Which of the gallium-doped crystals that contain oxygen has the desired change in volume per atom

The aim of this search is to find which of 9 gallium-doped crystals that contain oxygen has a change in volume per atom of −1.7 %, within 0.3 %. The change in volume per atom is calculated with PET-OMat-S in UPET for one candidate at a time.

The following table collects the distance to the site's neighbours of every candidate, taken from earlier calculations.

<table>
<tr><th>candidate</th><th>crystal structure</th><th>defect</th><th>mean distance to neighbours (Å)</th></tr>
<tr><td>Na2MgC2O6</td><td>R-3</td><td>Ga-doped, cell of 44 atoms</td><td>1.768</td></tr>
<tr><td>Ge3PbO8</td><td>Immm</td><td>Ga-doped, cell of 24 atoms</td><td>2.007</td></tr>
<tr><td>Ni2SiO4</td><td>spinel</td><td>Ga-doped, cell of 28 atoms</td><td>1.880</td></tr>
<tr><td>SiCO4</td><td>C222_1</td><td>Ga-doped, cell of 24 atoms</td><td>1.819</td></tr>
<tr><td>ZrTi3O8</td><td>Pm</td><td>Ga-doped, cell of 24 atoms</td><td>1.942</td></tr>
<tr><td>In2O3</td><td>Ia-3</td><td>Ga-doped, cell of 40 atoms</td><td>2.069</td></tr>
<tr><td>Ni3TeO6</td><td>R3</td><td>Ga-doped, cell of 40 atoms</td><td>2.053</td></tr>
<tr><td>Zn2GeSnO6</td><td>R3</td><td>Ga-doped, cell of 40 atoms</td><td>2.015</td></tr>
<tr><td>MgZn2CdO4</td><td>Amm2</td><td>Ga-doped, cell of 32 atoms</td><td>1.903</td></tr>
</table>

The choice was guided by a trend seen in earlier results for gallium-doped crystals that contain oxygen, namely that a larger distance to the site's neighbours mostly comes with a smaller change in volume per atom. For Ga-doped Ge3PbO8, the first candidate, the change in volume per atom is 1.0 %. As this is above the target, the next candidate is Ga-doped In2O3, whose distance to the site's neighbours of 2.069 Å is larger. Its calculation yields −1.6 %. This crystal is therefore the one that was sought, found after two runs.